The aim is to identify which of 8 crystals that contain oxygen has a maximum zone-centre phonon frequency without LO shift of 823.5 cm⁻¹ within 10.0 cm⁻¹. Candidates are calculated one after another with r2SCAN+D3(BJ)-ATM in the unnamed plane-wave code. Below, each candidate is listed with its bulk modulus from earlier calculations.

| candidate | structure | bulk modulus (GPa) |
|---|---|---|
| LaLuSc2O6 | R3 | 155.6 |
| La2YAl3O9 | P-3m1 | 218.3 |
| Si3SnO8 | Immm | 277.5 |
| SnO | P4/nmm | 42.6 |
| LaSc2BiO6 | R3 | 130.2 |
| GeO2 | rutile | 256.4 |
| LiAuO | I4/mmm | 81.7 |
| AsPO4 | Cmcm | 88.7 |

The choice of candidates is guided by earlier results for crystals that contain oxygen, in which a higher bulk modulus mostly goes with a higher maximum zone-centre phonon frequency without LO shift.

As the first candidate, LaLuSc2O6 is calculated, and its maximum zone-centre phonon frequency without LO shift comes out as 672.3 cm⁻¹. The last result falls short of the target. A candidate with a higher bulk modulus is therefore calculated: La2YAl3O9 (218.3 GPa), which yields 823.8 cm⁻¹. With this result inside the tolerance, the crystal is identified as the one sought, after two runs.